The question is which of 14 crystals that contain indium has a maximum zone-centre phonon frequency without LO shift of 273 cm⁻¹, within 20 cm⁻¹. The maximum zone-centre phonon frequency without LO shift is calculated for one candidate at a time with PET-OMat-S in UPET.

The mean nearest-neighbour distance of every candidate is known from earlier calculations. It is listed below.

| candidate | mean nearest-neighbour distance (Å) |
|---|---|
| InNiAu (P6_3/mmc) | 2.71 |
| LuZnInNi (F-43m) | 2.84 |
| Al3In3As5P (P3m1) | 2.51 |
| In2CdO4 (spinel) | 2.22 |
| GaIn2AsP2 (Cm) | 2.50 |
| InAg2Au (P3m1) | 2.90 |
| InCuAu2 (Pmmm) | 2.88 |
| AlGaInSb3 (P6_3mc) | 2.73 |
| V3In3N8 (P-6) | 1.86 |
| GaInP2 (P3m1) | 2.44 |
| InAlSb2 (P3m1) | 2.75 |
| Sc2Ga2InN5 (R-3m) | 2.22 |
| YSc3In2N6 (C2/m) | 2.29 |
| AlIn5Sb6 (Cm) | 2.81 |

For crystals that contain indium, the mean nearest-neighbour distance and the maximum zone-centre phonon frequency without LO shift tend to move in opposite directions. A larger mean nearest-neighbour distance usually means a lower maximum zone-centre phonon frequency without LO shift. The search uses this pattern.

The calculation for Al3In3As5P comes first. Its maximum zone-centre phonon frequency without LO shift is 415 cm⁻¹.

This is above the target. The next candidate should have a larger mean nearest-neighbour distance. The choice is AlGaInSb3 (2.73 Å), which gives 306 cm⁻¹.

The linear estimate from the last two results is a mean nearest-neighbour distance of roughly 2.80 Å. AlIn5Sb6, with 2.81 Å, is the closest of those left, and its result is 277 cm⁻¹.

This crystal is the one that was looked for.